Runs with PBE in Quantum ESPRESSO 7.5 are used to find the biaxial strain in the (100) plane that brings the band gap of TiWO5 (Cc) to 2.264 eV, within 0.010 eV. Calculations are available only at 0, +0.8, +1.6 and +2.4 %.

The first run, at +0.8 %, gives 2.235 eV. A second run is needed to find the direction, as the value is too low. At +1.6 % it gives 2.303 eV. The target of 2.264 eV falls between the results for the adjacent settings +0.8 % and +1.6 %, and neither is within the tolerance. Interpolation gives about +1.14 %. Of the settings available, +0.8 % is closest, with 2.235 eV.